# Finding the biaxial strain in the (0001) plane that gives CoRh7Ru6 (P3m1) a chosen density of states near the Fermi level

The biaxial strain in the (0001) plane is adjusted until the density of states near the Fermi level of CoRh7Ru6 (P3m1) lies within 0.01 states/eV per atom of 1.22 states/eV per atom. Each run uses PBE as implemented in VASP. The available runs cover the settings -2, -1, 0, +1 and +2 %. No other setting can be run.

The initial setting is +1 %. It gives 1.24 states/eV per atom.

The value exceeds the target. A second setting, -1 %, is tried to see how the result responds. It gives 1.20 states/eV per atom.

Following a straight line through the two latest results, the target should lie near 0.0 %. The run is made at 0 % and yields 1.22 states/eV per atom.

This result lies within the tolerance, so the search ends here.